Using pressure to adjust the density of ScInCdO4 (R3m)

Our task is to find the pressure that brings the density of ScInCdO4 (R3m) to 6.056 g/cm³, within 0.020 g/cm³. Each trial is a calculation with PET-MAD-S 1.6, run in UPET. The choice is restricted. Runs are possible at 0, 3, 6 and 12 GPa, and not at values in between.

The first run, at 0 GPa, gives 5.824 g/cm³. Here the result is too low. Since pressure raises the density, we can tell where to look rather than guess. The next run uses 6 GPa, and it yields 6.047 g/cm³. At 6 GPa we obtain 6.047 g/cm³, and the target is met. In total the search took two runs.